The question here is at which biaxial strain in the (001) plane the strain normal to the plane of PbTiO3 (I4/m) reaches -0.705 %, within 0.080 %. I answered it with PBE calculations in VASP. I could run the calculations only at the following settings: -1.5, -0.75, +0.75 and +1.5 %.

At -1.5 %, the first calculation yielded 0.788 %. It is known that a crystal that is stretched in a plane usually gets thinner across it. Because the current value was too high, this pointed to +0.75 % as the next setting, and the run there gave -0.383 %. The last two runs, joined by a straight line, point to about +1.37 %. I therefore calculated at +1.5 % and obtained -0.755 %. The result meets the target of -0.705 % within the tolerance, which ended the search after three runs.